Which share of Y replaced by Ga brings the lattice parameter a of YCuO2 (P6_3/mmc) to 3.0288 Å, within 0.0300 Å? Calculations with PBEsol, done in Quantum ESPRESSO, settle this. Only the settings 0, 25, 50, 75 and 100 % can be computed.

The first run, at 25 %, gives 3.3917 Å. Above the target. One point gives no direction. Second run at 75 %: 3.1126 Å.

The last two runs define a straight line. It meets the target near 90 %. The closest setting is 100 %, which gives 2.9691 Å. The search ends without a match. The target 3.0288 Å lies between the results for 75 % and 100 %. These are neighbouring settings. Both results miss the tolerance. Setting 100 % comes closest, at 2.9691 Å. Linear interpolation gives about 90 %.